ZrSiC2 (P3m1): choice of biaxial strain in the (0001) plane for a target density

This entry looks for the biaxial strain in the (0001) plane at which ZrSiC2 (P3m1) has a density of 4.49 g/cm³, within 0.01 g/cm³. The runs use PBEsol in VASP. Runs are available only at -1.6, -0.8, 0, +0.8 and +1.6 %.

First run: 4.53 g/cm³ at 0 %. A value that is too high calls for a change of setting. It is known that stretching a crystal usually lowers its density. This points to +0.8 %. With +0.8 %, the value is 4.47 g/cm³. The results for 0 % and +0.8 % lie on either side of 4.49 g/cm³. These two settings are neighbours, so nothing lies between them. Neither is close enough. +0.8 % comes closest, with 4.47 g/cm³. Interpolating in a straight line gives about +0.53 %.